Which of the crystals that contain oxygen has the band gap I was after

I wanted to find, among 11 crystals that contain oxygen, one with a band gap of 4.011 eV give or take 0.100 eV. Each candidate was calculated in turn with PBEsol in ABINIT. All geometries had been relaxed with LDA before I ran these calculations. Here are the candidates with their known mean atomic mass:

| candidate | structure | mean atomic mass (u) |
|---|---|---|
| CeO2 | fluorite | 57.37 |
| Ba2ScGaO4F2 | I4/mmm | 49.13 |
| ScTaO4 | P-4m2 | 48.32 |
| SrTiO3 | I4/mcm | 36.70 |
| BaTiO3 | Amm2 | 46.64 |
| SiGePb2O8 | C2/m | 53.59 |
| TiNbPb2O6 | P4/mmm | 65.12 |
| K2TaNbO6 | P4/mmm | 44.80 |
| TiSiO4 | P-6m2 | 23.32 |
| BaTiO3 | cubic perovskite | 46.64 |
| CeO2 | I4_1/amd | 57.37 |

For crystals that contain oxygen, earlier results show that those with a higher mean atomic mass mostly have a smaller band gap, so I used that to guide the choice.

The first run, on Ba2ScGaO4F2, gives 3.471 eV.

That is too low. The next candidate has a lower mean atomic mass. It is K2TaNbO6, at 44.80 u, and it gives 1.622 eV.

That result for K2TaNbO6 goes against the trend, so the mean atomic mass alone doesn't decide it. I continued from this point. To bring the value up, TiSiO4 is chosen for its lower mean atomic mass (23.32 u). Result: 4.074 eV.

So this is the crystal I was looking for.